**Matching a wanted maximum zone-centre phonon frequency without LO shift within crystals of space group R3m that contain tellurium**

This section looks for a maximum zone-centre phonon frequency without LO shift of 230 cm⁻¹, within 6 cm⁻¹, among 12 crystals of space group R3m that contain tellurium. We compute the maximum zone-centre phonon frequency without LO shift of each candidate separately, with SevenNet-l3i5 in SevenNet 0.13.0.

The known mean atomic mass of the candidates is as follows.

| candidate | mean atomic mass (u) |
|---|---|
| Hg2TeSe | 151.94 |
| GeSnTeSe | 99.48 |
| Hg5Te3Se2 | 154.37 |
| Zn4HgTe2Se3 | 95.42 |
| Mg2TeSe | 63.80 |
| Zn5Te2Se2S | 77.21 |
| Mg2Zn3TeSe4 | 68.82 |
| CrAgTe2 | 103.77 |
| YSbTeSe | 104.31 |
| Mn2ZnCdTe4 | 99.76 |
| Li3NbTe3S | 66.07 |
| InAgTeS | 95.59 |

Earlier work on crystals of space group R3m that contain tellurium shows a trend. A higher mean atomic mass mostly comes with a lower maximum zone-centre phonon frequency without LO shift. The next candidate is chosen with this in mind.

The search begins with Mn2ZnCdTe4, which gives a maximum zone-centre phonon frequency without LO shift of 191 cm⁻¹. The value falls short of the target. A lower mean atomic mass is called for. Zn4HgTe2Se3 has 95.42 u and gives 202 cm⁻¹. This is too low. So a crystal with a lower mean atomic mass is next: Zn5Te2Se2S, with a mean atomic mass of 77.21 u. It gives 288 cm⁻¹. The target was 230 cm⁻¹. By the data and the search rule, the wanted mean atomic mass lies between 77.21 u and 95.42 u. None of the remaining candidates lies in this range. The closest was Zn4HgTe2Se3, at 202 cm⁻¹. So the search found no crystal.